The task is to find the thickness of a film with (11-20) faces at which MgCdTe2 (R3m) has an electron affinity of 3.88 eV, to within 0.01 eV. I use PBE+D3 in VASP for the runs. The crystal structures used here had been relaxed beforehand with PBE. Runs are possible at 7, 9.3, 11.6 and 13.9 Å, and at no settings outside this list.

My first run is at 11.6 Å and gives 3.80 eV. That is too low, and one run does not tell me which way to go, so I make a second run at 13.9 Å. It gives 3.88 eV. That is within the tolerance, so the search stops here.